For InP (zinc blende), we are looking for the biaxial strain in the (110) plane that gives a volume per atom of 25.89 Å³ within 0.06 Å³. Each run is a Vashishta calculation in LAMMPS. The available settings are -2, -1, 0, +1 and +2 %, and nothing in between can be run.

The first run, at +1 %, gives 25.56 Å³.

Our current value is too low, and stretching a crystal usually gives it more volume. That tells us which side to search, so the next setting was +2 %, giving 25.86 Å³. That result falls inside the tolerance, which completes the search.